### Matching a desired effective electron mass within a set of crystals that contain potassium

This search goes through 13 crystals that contain potassium to find one with an effective electron mass of 0.461 mₑ within 0.030 mₑ. The calculations use PBE in the unnamed code, one crystal at a time. The table below gives the minimum direct gap of the candidates, as obtained in earlier calculations.

```
candidate,structure,minimum direct gap (eV)
K2CdSiSe4,I-4,2.00
KLa2TaO6,P4mm,2.30
KLaHf2O6,Fm-3m,2.58
KNbO3,R3m,3.39
KSrCO3F,P-6m2,4.11
CsK5S6,Amm2,1.69
K2HgSiSe4,I-4,1.50
KBiO2,R-3m,1.72
KSbO3,R-3,2.85
KIn2AgTe4,I-4,0.47
KLaSn2O6,P4/mmm,1.71
KLaTi2O6,Fm-3m,1.77
K4ZnBiAs,R3m,0.53
```

The choice of candidates is guided by earlier results for crystals that contain potassium, in which a larger minimum direct gap mostly came with a larger effective electron mass.

Starting with KSrCO3F, we obtain an effective electron mass of 0.614 mₑ.

Since the value is too high, the next candidate is KNbO3, with a smaller minimum direct gap of 3.39 eV. Its result is 0.944 mₑ.

For KNbO3 the value moved the wrong way, which shows that the minimum direct gap is not the only factor. The search continues from here. To bring the value down, we go to a smaller minimum direct gap. The candidate KSbO3, at 2.85 eV, gives 0.451 mₑ.

It matches the target of 0.461 mₑ within the tolerance, and the search stops after three runs.